## Candidate search for a given electron affinity among films that contain tellurium

Target: an electron affinity of 3.5 eV, within 0.1 eV, among 10 films that contain tellurium. Candidates are calculated one at a time with LDA in SIESTA. All crystal structures come from a prior relaxation with PBEsol.

The band gap of each candidate is known from earlier calculations:

| candidate | crystal structure | film | band gap (eV) |
|---|---|---|---|
| Cd2TeSe(11-20) | P3m1 | 8.9 Å | 1.60 |
| Zn4CdTe5(11-20) | R3m | 8.7 Å | 1.87 |
| Zn2TeS(11-20) | R3m | 6.1 Å | 1.84 |
| CdHgTeS(11-20) | R3m | 4.4 Å | 1.83 |
| Mg4TeSe3(010) | Cm | 6.5 Å | 2.67 |
| MgTe(11-20) | wurtzite | 4.6 Å | 3.10 |
| Hg4TeSeS2(010) | Cm | 6.5 Å | 1.14 |
| GeSnTeSe(11-20) | R3m | 6.3 Å | 0.44 |
| BeTe(110) | zinc blende | 6.0 Å | 1.06 |
| Pb5Te2S3(11-20) | R-3m | 8.6 Å | 1.01 |

Among films that contain tellurium, a larger band gap mostly goes with a smaller electron affinity, according to earlier results. The search uses this. The first candidate is Hg4TeSeS2(010), with an electron affinity of 4.2 eV. Above target. Mg4TeSe3(010), whose band gap is larger at 2.67 eV, gives 3.4 eV. This is the crystal that was sought. The search ends.